## Adjusting the biaxial strain in the plane normal to [001] to set the pressure of MoS2 (3R-MoS2 type)

This search aims to find the biaxial strain in the plane normal to [001] at which MoS2 (3R-MoS2 type) attains a pressure of -6.54 GPa, to within 0.80 GPa, using r2SCAN+rVV10 calculations in the unnamed plane-wave code. Runs were possible at -4.13, -2.36, -1.86, -1.04, -0.99, -0.54, +2.28 and +4.24 % and at no other settings, which limits the question to these points.

Starting at -0.99 %, the calculation returns 1.96 GPa. The value so far was too high. Because stretching a crystal lowers the pressure in it, the next run used +4.24 %, which gave -7.06 GPa. This meets the target of -6.54 GPa within the tolerance, and the search stops. By interpolation between the runs, the setting for exactly -6.54 GPa is about +3.9385 %.